# Choosing from crystals that contain germanium by minimum direct gap

I looked for a crystal among 10 crystals that contain germanium with a minimum direct gap of 3.26 eV within 0.10 eV, calculating one candidate at a time with PW91 in GPAW 26.7.0. The geometries come from a prior relaxation with LDA.

The mean atomic mass of each candidate is already known and is listed below.

| candidate | structure | mean atomic mass (u) |
|---|---|---|
| GeO2 | P3_221 | 34.88 |
| GeO2 | rutile | 34.88 |
| GeO2 | Fd-3m | 34.88 |
| Si3GeO8 | C2/m | 23.74 |
| Si4GeSn5 | Imm2 | 77.85 |
| GeSnTe2 | Cm | 111.63 |
| Ge2SiN4 | Pm | 32.77 |
| TiGeC2 | P6_3mc | 36.13 |
| SiGeO4 | P-42_1m | 27.45 |
| GeO2 | P4_12_12 | 34.88 |

The choice of candidates rests on earlier results for crystals that contain germanium: those with a higher mean atomic mass mostly have a smaller minimum direct gap.

First candidate: Si3GeO8, giving 4.17 eV. Above the target. TiGeC2 has a higher mean atomic mass, 36.13 u, and gives 1.32 eV. The last two results give a linear estimate of about 27.70 u for the mean atomic mass. Among the remaining candidates, SiGeO4 is nearest at 27.45 u. It gives 3.29 eV. So this crystal is the one that was wanted, and no further candidates need to be checked.